The biaxial strain in the (0001) plane at which the density of Ga4TeSe2S (P3m1) attains 4.862 g/cm³, to within 0.020 g/cm³, is to be determined. For this purpose, calculations are carried out with PET-MAD-S 1.6+D3(BJ) using UPET. The settings open to calculation are restricted to -1.5, 0, +1.5 and +3 %.

A first calculation is made at 0 %, giving 4.969 g/cm³. Because the current result is too high and stretching a crystal usually lowers its density, the search proceeds to +1.5 %. The value found there is 4.860 g/cm³.

The tolerance is thereby met, and no further runs are needed. By interpolation between the calculated points, exactly 4.862 g/cm³ would be obtained at about +1.47 %.